Among 10 crystals of four elements, one with a Debye temperature of 406.25 K (tolerance 10.00 K) is sought. The Debye temperature is calculated candidate by candidate using PET-MAD-S 1.6 in UPET. For reference, the table below lists the mean nearest-neighbour distance of every candidate from previous calculations.

```
candidate	structure	mean nearest-neighbour distance (Å)
ZrHfVN3	P3m1	2.180
HfTiCN	P3m1	2.199
AlGa2As2N	P3m1	2.197
Al8GaInSb10	Cm	2.678
Al3GaInSb5	R3m	2.683
BaCd2TeC	P3m1	2.611
AlGa2SbN2	Cm	2.075
SrAgSeCl	P4/nmm	2.857
CsGeI2Cl	P4/mmm	3.042
Ba2Ag2BiSb	P-3m1	3.112
```

In earlier results for crystals of four elements, those with a larger mean nearest-neighbour distance have mostly had a lower Debye temperature. This trend, which holds for crystals of four elements, is used to guide the choice.

The first candidate is Ba2Ag2BiSb, with a Debye temperature of 200.12 K. The result falls short of the target, so a crystal with a smaller mean nearest-neighbour distance is needed. BaCd2TeC, with 2.611 Å, gives 226.11 K. This is too low, so a crystal with a smaller mean nearest-neighbour distance is tried next: ZrHfVN3, whose mean nearest-neighbour distance is 2.180 Å. It gives 577.06 K. Too high, so HfTiCN is chosen next for its larger mean nearest-neighbour distance of 2.199 Å. Its result is 570.93 K. The search ended without a match. Going by the results so far and the rule that guided the search, the wanted crystal should have a mean nearest-neighbour distance between 2.199 Å and 2.611 Å, but none of the untried candidates falls within that range. The closest result was that of HfTiCN, at 570.93 K.